Finding the biaxial strain in the (10-10) plane that gives NbN (NiAs type) a target density

At which biaxial strain in the (10-10) plane does the density of NbN (NiAs type) reach 8.758 g/cm³, within 0.020 g/cm³? We answer this with PBEsol calculations in Quantum ESPRESSO 7.5. Runs are possible only at -3, -2, -1 and 0 %.

We start at 0 %. The result is 8.515 g/cm³. So far the value is too low. We know that stretching a crystal usually lowers its density. The search therefore moves to -1 % and obtains 8.633 g/cm³. Drawing a straight line through the last two results gives about -2.1 %. At -2 %, the nearest setting, the result is 8.749 g/cm³. This value is within the tolerance of the target. The search took three runs in total.